# On the biaxial strain in the (001) plane at which Ni3Bi4 (C2/m) attains a set mean nearest-neighbour distance

Sought: the biaxial strain in the (001) plane at which the mean nearest-neighbour distance of Ni3Bi4 (C2/m) reaches 2.7487 Å, within 0.0006 Å. This is answered by calculations with PBE in VASP. The available settings are limited to 0, +1, +2 and +3 %.

The first run is made at 0 %. Result: 2.7371 Å. The value so far is too low. Since stretching a crystal usually moves its atoms apart, +2 % was run next. It gave 2.7502 Å.

A run at +1 % follows, between 0 % and +2 %, whose results enclose the target. It gives 2.7486 Å. The target of 2.7487 Å is met within the tolerance. The search is complete after three runs.

The table below lists the runs described above, in the sequence in which they were performed.

```
strain (%),mean nearest-neighbour distance (Å)
0,2.7371
2,2.7502
1,2.7486
```